# Which value of the biaxial strain in the (0001) plane gives BP (P-6m2) the wanted minimum direct gap

This section finds the biaxial strain in the (0001) plane that gives BP (P-6m2) a minimum direct gap of 0.604 eV, within 0.005 eV. All runs used LDA as implemented in SIESTA. Only -2, -1, 0, +1 and +2 % are available as settings for the runs.

Starting at 0 %, we obtain 0.665 eV.

Since the result is too high, we tried +2 % to see the trend. It gives 0.713 eV.

A straight line through the last two runs reaches the target at about -2.5 %. The nearest available setting is -2 %, which gives 0.606 eV.

This meets the target within the tolerance. The search required three runs.